This search looks for the pressure at which Al3Cu2Pt (Fmm2) has a density of 7.935 g/cm³, within 0.010 g/cm³. Each run uses PET-OMat-S in UPET. Runs are available only at 0, 1.5, 3 and 4.5 GPa.

The search starts at 0 GPa. The result is 7.757 g/cm³. So far the result is too low. Because pressure raises the density, the search moved to 1.5 GPa. That run gave 7.849 g/cm³. A straight line through the last two runs reaches the target at about 2.9 GPa. The nearest available setting is 3 GPa. It gives 7.937 g/cm³. No further runs are needed. The tolerance is met.